A wanted Young's modulus within a set of crystals of space group Pmmn

Using UPET with PET-OMat-S, we calculate the Young's modulus of one candidate at a time until one of the 11 crystals of space group Pmmn comes within 10 GPa of 74 GPa.

The following table gives the formation energy for each candidate, as obtained in earlier calculations.

```
candidate	formation energy (eV/atom)
TiNbSiGe	-0.407
NbVNi4	-0.213
ZrVN2	-1.351
CoCu2Sn	0.087
Cu3Ag	0.082
HfVNi4	-0.321
NiCu2Sn	-0.060
VNi3	-0.247
CuAg	0.119
VNi4Mo	-0.164
ZrHfNbCN2	-1.312
```

Earlier results for crystals of space group Pmmn suggest a trend: a higher formation energy usually comes with a lower Young's modulus. The choice of candidates follows this trend.

The first candidate is VNi3, and its Young's modulus comes out as 233 GPa. That is too high, so we turn to a crystal with a higher formation energy: CuAg, with 0.119 eV/atom. It gives 70 GPa. This result agrees with 74 GPa within the tolerance, and the search ends with this crystal after two runs.